I search 10 crystals that contain gallium for a maximum zone-centre phonon frequency without LO shift of 685 cm⁻¹ ± 6 cm⁻¹, calculating one candidate after another with LDA in CP2K. Known mean nearest-neighbour distances from earlier calculations, one per candidate:

```
candidate,structure,mean nearest-neighbour distance (Å)
AlGaCu,Fmmm,2.506
Ga2TeSe,P3m1,2.480
GaIn2Sb3,I-4m2,2.721
YGaCu2S4,I-4,2.310
GaIn3Se4,I-42m,2.654
GaInAs2,R-3m,2.684
AlGaB2P4,P-42m,2.093
GaInS2,R3m,2.414
GaInS2,P4/mmm,2.679
GaInS2,P-6m2,2.413
```

For crystals that contain gallium, earlier results show mean nearest-neighbour distance and maximum zone-centre phonon frequency without LO shift mostly moving in opposite directions: a larger mean nearest-neighbour distance usually means a lower maximum zone-centre phonon frequency without LO shift. I pick candidates accordingly.

1. The first candidate is YGaCu2S4, and its maximum zone-centre phonon frequency without LO shift comes out as 356 cm⁻¹.
2. Below the target, so the next candidate should have a smaller mean nearest-neighbour distance. AlGaB2P4, at 2.093 Å, gives 684 cm⁻¹.

This crystal fits the requirement. Search complete.